Sequential RPBE calculations in SIESTA 5.4.2 are used to identify, among 8 crystals of space group Pmmm, a crystal with a Fermi velocity of 3.89 ×10⁵ m/s within 0.07 ×10⁵ m/s. For each candidate, the volume per atom is available from earlier calculations and is given in the table below.

| candidate | volume per atom (Å³) |
|---|---|
| CoIrRuW | 13.862 |
| ZrTiSi2 | 16.775 |
| ZrHfSi2 | 18.431 |
| TaCoIrRu | 14.299 |
| ZrTaSi2 | 17.239 |
| AlInBi2 | 29.648 |
| TiTaPtRu | 16.064 |
| ZrNbSi2 | 17.285 |

Among crystals of space group Pmmm, previous calculations indicate that those with a larger volume per atom mostly have a higher Fermi velocity, which is used to select the next candidate.

Starting with AlInBi2, the Fermi velocity is 9.62 ×10⁵ m/s. This is above the target, so the next candidate has a smaller volume per atom: TaCoIrRu, with a volume per atom of 14.299 Å³. It gives 3.70 ×10⁵ m/s. The value falls short of the target. TiTaPtRu, whose volume per atom is larger at 16.064 Å³, is calculated next. It gives 4.07 ×10⁵ m/s. The search concludes with a negative result. From the values obtained and the guiding rule, the volume per atom of the sought crystal is bounded by 14.299 Å³ and 16.064 Å³. No untried candidate falls between these bounds. The closest result, 4.07 ×10⁵ m/s, was obtained for TiTaPtRu, after three runs in total.